## Matching a required degree of spin polarisation near the Fermi level within a set of crystals that contain zinc

Calculations with PBEsol in the unnamed plane-wave code were run one candidate at a time to find which of 8 crystals that contain zinc gives a degree of spin polarisation near the Fermi level of 56.08 % within 1.00 %.

Previously calculated volumes per atom of the candidates are listed below.

```
candidate           volume per atom (Å³)
Sr2Mn2ZnSn3 (I4mm)                 25.73
Sr2Mn2ZnAs3 (I4mm)                 21.45
Zn3CuO4 (Cm)                       11.66
Sr2Mn2ZnBi3 (I4mm)                 27.43
EuZn2AlPt (Imm2)                   18.75
Sr2Mn2ZnSb3 (I4mm)                 25.46
ZnFeO2 (P4/mmm)                     9.75
Sr2Mn2ZnPb3 (I4mm)                 27.43
```

The candidates were ordered using a trend found in earlier results for crystals that contain zinc: those with a larger volume per atom mostly had a lower degree of spin polarisation near the Fermi level.

The search started with Sr2Mn2ZnBi3, which gave 20.12 %.

The value was below the target. EuZn2AlPt followed, with a smaller volume per atom of 18.75 Å³, and yielded 33.08 %.

Too low. The next candidate, Zn3CuO4, had a smaller volume per atom (11.66 Å³) and gave 56.53 %.

This crystal fulfilled the target, 56.08 %, and the search ended after three runs.